This section looks for a minimum direct gap of 0.768 eV, to within 0.090 eV, among 12 crystals that contain tin. The minimum direct gap of each candidate is computed separately with r2SCAN in VASP 6.6.1.

Earlier calculations give the volume per atom for every candidate, as shown in the following table.

\begin{tabular}{lr}
\hline
candidate & volume per atom (Å³) \\
\hline
Li2SnN2 (P-3m1) & 10.0 \\
SnPb4Se2S3 (I4mm) & 27.5 \\
Si5GeSn2 (P-42m) & 23.8 \\
Ba3Nb2SnO9 (P6\_3/mmc) & 16.3 \\
SnPb2Te2S (P-3m1) & 31.0 \\
PtSnS4 (P-4m2) & 22.1 \\
ZrHfSn2O6 (P4mm) & 14.2 \\
NaLaSn2O6 (I-42m) & 12.9 \\
Sr3Ti2SnO9 (P4/mmm) & 12.5 \\
YNbNi2Sn2 (R3m) & 19.5 \\
LaSn2BiO6 (R-3) & 16.7 \\
SiSn (wurtzite) & 27.2 \\
\hline
\end{tabular}

Among crystals that contain tin, a larger volume per atom has mostly gone with a smaller minimum direct gap in earlier results, and the search uses this as a guide. The search begins with PtSnS4. Its minimum direct gap is 1.828 eV. This is too high, so a crystal with a larger volume per atom is next: SnPb4Se2S3, with a volume per atom of 27.5 Å³. It gives 0.208 eV. A linear estimate from the last two results places the target near a volume per atom of 25.6 Å³. The closest remaining candidate is SiSn, at 27.2 Å³, with 0.447 eV. This is too low, so a crystal with a smaller volume per atom is next: Si5GeSn2, with a volume per atom of 23.8 Å³. It gives 0.540 eV. The search produced no match. Its rule and the results obtained narrow the required volume per atom to between 22.1 Å³ and 23.8 Å³, and no candidate still untested lies in that range. Of the crystals computed, Si5GeSn2 gave the closest value, 0.540 eV.